Determination of the pressure at which ZrHfMo4 (F-43m) attains a specified volume per atom

For ZrHfMo4 (F-43m), the pressure is to be found at which the volume per atom equals 17.123 Å³ within 0.060 Å³. Runs are made with PBE in SIESTA. Only the settings 0, 5, 10 and 15 GPa can be used for runs.

Starting at 0 GPa, the calculation yields 18.313 Å³. A value that is too high has been obtained up to this point. Given that pressure lowers the volume per atom, the next run is made at 5 GPa. The result is 17.876 Å³. On a straight line through the last two results the target lies near 13.6 GPa. This is approximated by 15 GPa, which gives 17.125 Å³. The tolerance is met, and no further runs are needed. In all, three runs were made.